The task is to locate the shear strain between [11-20] and [0001] for which the band gap of GaN (wurtzite) equals 2.240 eV, with a tolerance of 0.006 eV. All runs use r2SCAN+rVV10 in VASP 6.6.1. Runs can be carried out at 0, +1.5, +3 and +4.5 %, and at no other settings.

Starting at 0 %, the calculation returns 2.310 eV. Because the opening run at the extreme end of the range already produced a value above the target, the search could move in one direction only. At +1.5 % the result was 2.282 eV. The last step moved in the right direction but not far enough. A run further on, at +3 %, gives 2.237 eV. The result is close enough to the target value of 2.240 eV, so the search ends after three runs.